# Search over strain along [0001] under uniaxial stress for a chosen minimum direct gap of GaInP2 (P3m1)

The question was at which strain along [0001] under uniaxial stress the minimum direct gap of GaInP2 (P3m1) would be 0.400 eV, with a tolerance of 0.010 eV. It was answered by runs with WC in GPAW 26.7.0. Before these calculations, all structures had been relaxed using PBEsol. The available settings were limited to 0, +1.2, +2.4 and +3.6 %, and no runs were made at other values.

At +1.2 %, the starting point, the result was 0.575 eV. The result was too high, and by itself it could not show the direction to take. A run at +2.4 % followed and gave 0.499 eV. The straight line through the two most recent results crossed the target near +4.0 %. At +3.6 %, the nearest available setting, the result was 0.399 eV. This lay within the tolerance, and no further settings were tried.